To find which of 9 crystals that contain chromium has an elastic constant C44 of 28 GPa within 4 GPa, I calculated the elastic constant C44 for one candidate at a time with PET-OMat-S in UPET.

Earlier calculations give the following volumes per atom for the candidates:

| candidate | structure | volume per atom (Å³) |
|---|---|---|
| CrFeNi2P2 | P-62m | 11.238 |
| VCrCd2Pt2 | R3m | 19.091 |
| TiCrMoN3 | P3m1 | 9.491 |
| Li2CrF6 | P4_2/mnm | 10.836 |
| KCrSeS | R3m | 22.258 |
| CrCdF4 | I4/mcm | 13.414 |
| Cr6InSi | Pm-3 | 12.734 |
| La2CrFeO6 | Fm-3m | 12.213 |
| Cr2W2PN3 | P3m1 | 10.259 |

Among crystals that contain chromium, a larger volume per atom has mostly gone together with a lower elastic constant C44 in earlier results, and we can use that to pick candidates.

Starting with Cr2W2PN3, the result is 157 GPa. We are above the target, so I chose VCrCd2Pt2, which has a larger volume per atom (19.091 Å³). The calculation gives 16 GPa. To bring the value up, the next candidate needs a smaller volume per atom. That is CrCdF4, with 13.414 Å³, which gives 30 GPa. So this crystal is the one, found after three runs.